**Which share of Ta replaced by Al gives the wanted lattice parameter a for Ta2O5 (Pmmn)**

Question: at which share of Ta replaced by Al does the lattice parameter a of Ta2O5 (Pmmn) come to 3.819 Å, within 0.002 Å? I answer it with r2SCAN+rVV10 calculations in the unnamed code. Only 0, 6.25, 12.5 and 25 % can be computed, so I stay with those.

I begin with 6.25 % and get 3.823 Å. The result is too high. With only one point I do not know which way to move, so I run 12.5 %: 3.812 Å. The search ends without a match. 6.25 % and 12.5 % are neighbouring settings whose results bracket 3.819 Å, yet both miss the tolerance. I keep 6.25 % as the closest, at 3.823 Å. Interpolating linearly, 3.819 Å would be reached at about 8.5 %.